Among 10 crystals that contain tellurium, I look for one with a maximum zone-centre phonon frequency without LO shift of 168.35 cm⁻¹, allowing 5.00 cm⁻¹ either way. Each candidate is calculated separately with PBE+D3(BJ) in CP2K. I do not need to calculate the mean atomic mass. It is known for all candidates and listed here.

| candidate | mean atomic mass (u) |
|---|---|
| Ga2TeSe (P-3m1) | 86.50 |
| Cd2TeS (P3m1) | 96.12 |
| In2TeS2 (I4/mmm) | 84.27 |
| Cd6Te3SeS2 (P31m) | 100.03 |
| GaInTeSe (P-6m2) | 97.78 |
| ZnTe (wurtzite) | 96.49 |
| GaInTe2 (P-6m2) | 109.94 |
| ZnHgTeS (P-4m2) | 106.41 |
| BiSbTe2Se (R3m) | 132.98 |
| Cd4Te3Se (P-43m) | 113.93 |

Earlier results for crystals that contain tellurium show that those with a higher mean atomic mass mostly have a lower maximum zone-centre phonon frequency without LO shift. I use this to guide my choice.

My first calculation is for GaInTeSe, and it gives 292.20 cm⁻¹. That is too high, so I turn to a crystal with a higher mean atomic mass: BiSbTe2Se, whose mean atomic mass is 132.98 u. It gives 170.79 cm⁻¹. So this is the crystal the search was after, and I stop here.